### Finding a target formation energy among crystals that contain silicon

In this exercise I search 15 crystals that contain silicon for a formation energy of −2.32 eV/atom, within 0.08 eV/atom, calculating one candidate at a time with PBEsol in CP2K. For each candidate, the mean nearest-neighbour distance is known from earlier work, and I collect the values in the following table.

| candidate | structure | mean nearest-neighbour distance (Å) |
|---|---|---|
| Si4Ge4SnC | Cm | 2.25 |
| CoNiSi4 | R-3m | 2.30 |
| Hf2Si3GeN8 | Pm | 1.81 |
| Ti3Ta3SiGe2 | P-62m | 2.58 |
| NiMoSi2 | P4/mmm | 2.54 |
| SiGeN2O | P2_1 | 1.71 |
| SnSiO4 | Pmma | 1.72 |
| SiGe3Sn2 | P3m1 | 2.55 |
| Si2GeO6 | C222 | 1.64 |
| Pd4SiGe | Pmc2_1 | 2.43 |
| ZrWSi4 | P2 | 2.57 |
| HfSiCN | Cm | 1.97 |
| NbW2Si3Ge3 | I4mm | 2.66 |
| CoNiSi2 | P2_1 | 2.33 |
| PdPt3Si3Ge | Pm | 2.44 |

To pick candidates, I rely on what earlier results show for crystals that contain silicon: those with a larger mean nearest-neighbour distance mostly have a higher formation energy.

For SnSiO4, the first candidate, I get a formation energy of −1.80 eV/atom.

Too high. The next candidate should have a smaller mean nearest-neighbour distance, so I pick Si2GeO6 (1.64 Å), which gives −2.31 eV/atom.

This is the crystal I was after, which ends the search.